We want to find the strain along a shortest lattice vector under uniaxial stress that brings the band gap of As4Se3S3 (single layer) to 3.35 eV, within 0.01 eV. The band gap is calculated with PBE0@PBE, using GPAW 26.7.0. The calculations were performed on crystal structures previously relaxed with PBEsol. Calculations can be run only at the following settings: 0, +1, +2 and +4 %.

Starting at 0 %, the calculation gives 3.14 eV.

The starting setting sat at the edge of what is available, and the value it produced is too low. That leaves only settings on one side. Running +2 % next gives 3.25 eV.

The straight line through the last two points crosses the target at about +3.8 %. Running at +4 %, the closest available setting, gives 3.35 eV.

That is within the accepted range of the target, so the search finishes here.